# Hg5Te4S (Imm2): setting the lattice parameter a by means of share of Hg replaced by Cd

This section describes a search for the share of Hg replaced by Cd that brings the lattice parameter a of Hg5Te4S (Imm2) to 4.4749 Å, within 0.0010 Å. All runs use LDA in CP2K 2026.2. Runs can be carried out at 0, 20, 60, 80 and 100 % only.

At 0 %, the starting point, the calculation returns 4.4967 Å. With the first run placed at the limit of the range and its value above the target, the choice of direction is fixed. The workflow proceeds to 60 %, for which the result is 4.4846 Å. Since the previous step moved toward the target without reaching it, the setting is advanced to 100 %, where the result is 4.4751 Å. As this lies within the tolerance, the search terminates here.